### Search over pressure for a target maximum zone-centre phonon frequency without LO shift in Bi2O3 (P-3m1)

The target is a maximum zone-centre phonon frequency without LO shift of 414.7 cm⁻¹ for Bi2O3 (P-3m1), with a tolerance of 0.7 cm⁻¹. We vary the pressure and compute each setting with PBE in VASP. The setup permits runs at 0, 1.5, 3 and 4.5 GPa. No intermediate or further settings enter the calculation.

Starting at 0 GPa, we find 404.6 cm⁻¹. With the first setting at the edge of the range and its value too low, the search has only one direction to go. It proceeds to 3 GPa, which gives 414.6 cm⁻¹. The value falls within the tolerance. We stop the search.